The question is at which biaxial strain in the (100) plane the volume per atom of Ni6Cu2AuSn3 (Immm) equals 13.59 Å³, to within 0.03 Å³. It is answered by MACE-MPA-0 calculations carried out in MACE. Runs are available only at the following settings: -2, -1, 0, +1 and +2 %.

First run: setting 0 %, result 13.85 Å³. As stretching a crystal usually gives it more volume, a value that is too high indicates on which side to continue. The next run uses -1 % and yields 13.72 Å³. A straight line through the last two runs reaches the target at about -2.0 %. The nearest available setting is -2 %, which gives 13.58 Å³. The tolerance is met. No further runs are made.